Setting the band gap of Sc2AlIn3N6 (Pmm2): a search over pressure

At which pressure does the band gap of Sc2AlIn3N6 (Pmm2) reach 0.95 eV, within 0.01 eV? This is answered with PBEsol calculations in CP2K. The available settings are limited to 0, 2, 4 and 8 GPa.

Starting at 0 GPa, the calculation gives 0.88 eV.

The first run used the setting at one end of the range, and its value came out too low. That leaves only the settings on one side, so 2 GPa is tried next. It gives 0.95 eV.

This is within tolerance. The search ends.